**MnFe3CoNi3 (Pmm2): determination of the pressure that yields a target density**

It is to be determined at which pressure the density of MnFe3CoNi3 (Pmm2) reaches 8.351 g/cm³, within 0.020 g/cm³. This is answered by calculations with MACE-MPA-0 in MACE 0.3.16. No setting other than 0, 3, 6 and 9 GPa can be used in a run.

The search is started at 0 GPa, where 8.208 g/cm³ is found. The value obtained so far is too low. Since pressure raises the density, the next run is made with 3 GPa, which gives 8.356 g/cm³. The target is met at 3 GPa, where the value is 8.356 g/cm³. The search required two runs.